# Mean nearest-neighbour distance of Mg3Zn5O8 (Cm) as a function of biaxial strain in the (100) plane

We want the biaxial strain in the (100) plane that brings the mean nearest-neighbour distance of Mg3Zn5O8 (Cm) to 1.9499 Å. A deviation of up to 0.0008 Å is accepted. The runs use PET-MAD-S 1.6+D3(BJ), in UPET. Bear in mind that the runs are limited to -2.25, -1.5, -0.75 and 0 %.

A first calculation at 0 % gives 1.9598 Å. The result so far is too high. Physics gives a guide here: stretching a crystal usually moves its atoms apart. Following it, we choose -0.75 % and obtain 1.9547 Å.

Fit a straight line to the last two points. It meets the target at about -1.46 %. So the next run is at -1.5 %, the nearest setting, and gives 1.9496 Å. That is close enough to 1.9499 Å. The search stops after three runs.